The search covers 13 crystals that contain zirconium and looks for a longitudinal speed of sound of 4.500 km/s ± 0.100 km/s. Each candidate gets its own MACE-MPA-0 calculation in MACE 0.3.16. The following list shows the mean atomic mass, known for all candidates.

```
candidate    structure  mean atomic mass (u)
Zr2VCN2           Imm2                  45.6
Zr3MoSi2          Fmm2                  71.0
Ba2SrZr3O9       P-3m1                  52.0
ScZrAg3Hg3          Pm                 132.7
ZrTaC             P3m1                  94.7
ZrTiCr2N4         P2/m                  37.4
Zr2Ti2NbN5        C2/m                  44.1
Zr2TaNbN4        P-6m2                  64.0
ZrTa3Si4        Cmc2_1                  93.3
Zr3Si3N8            C2                  33.6
ZrNi2PtSi4          Pm                  64.5
Zr3Al3Cu2Pd      P-62m                  65.3
ZrSiN2O             Cm                  32.7
```

Among crystals that contain zirconium, earlier results show that a higher mean atomic mass mostly goes with a lower longitudinal speed of sound. This guides the choice.

For ZrTa3Si4, the first candidate, the calculation gives 5.575 km/s. The value is too high. Next comes ScZrAg3Hg3, with a higher mean atomic mass of 132.7 u, and it gives 3.053 km/s. That is too low, so the next candidate has a lower mean atomic mass: ZrTaC, at 94.7 u. It gives 4.633 km/s. The search ends without a match. The results so far and the search rule place the wanted crystal at a mean atomic mass between 94.7 u and 132.7 u, but no untried candidate falls in that range. The closest result is that of ZrTaC, at 4.633 km/s.